Films with (11-20) faces that contain oxygen: screening by density of states near the Fermi level

This record asks which of 10 films with (11-20) faces that contain oxygen has a density of states near the Fermi level of 0.366 states/eV per atom, to within 0.030 states/eV per atom. The density of states near the Fermi level is calculated for one candidate at a time with PBE in VASP.

Values of mean nearest-neighbour distance from earlier calculations are listed for every candidate below.

```
candidate       crystal structure   film  mean nearest-neighbour distance (Å)
In2CO(11-20)                 P3m1  5.6 Å                                2.160
BaHfO2(11-20)                 R3m  3.7 Å                                2.098
CoPdO2(11-20)                R-3m  7.2 Å                                1.902
CoPtSeO(11-20)                R3m  4.7 Å                                2.020
TaWCO(11-20)                 P3m1  9.1 Å                                1.984
PrCuO2(11-20)                R-3m  3.7 Å                                1.905
Tl2CO(11-20)                 P3m1  5.8 Å                                2.254
MgPtO2(11-20)                R-3m  5.9 Å                                1.950
CoPtO2(11-20)                R-3m  4.3 Å                                1.888
CoPdSeO(11-20)                R3m  7.9 Å                                2.029
```

Earlier results for films with (11-20) faces that contain oxygen show that those with a larger mean nearest-neighbour distance mostly have a lower density of states near the Fermi level, and this guided the choice of candidates.

A first calculation for MgPtO2(11-20) returns 1.072 states/eV per atom. To bring the value down, a candidate with a larger mean nearest-neighbour distance is needed. Tl2CO(11-20), whose mean nearest-neighbour distance is 2.254 Å, gives 0.323 states/eV per atom. Too low. Moving to a smaller mean nearest-neighbour distance, the search takes In2CO(11-20), at 2.160 Å, which returns 0.354 states/eV per atom. As this is close enough to the target of 0.366 states/eV per atom, no further crystals were examined.